Suppose we need B2SbAs (P3m1) with a volume per atom of 16.557 Å³, within 0.040 Å³. Which biaxial strain in the (0001) plane achieves this? Calculations with PW91 in SIESTA 5.4.2 will tell. Calculations are available only at the following settings: -2.4, -1.6, -0.8 and 0 %.

We begin at −0.8 % and obtain 16.290 Å³. So far the result is too low. We know that stretching a crystal usually gives it more volume. Following that, the next run uses 0 % and yields 16.532 Å³. Since this result is within the tolerance of the target, no further run is needed.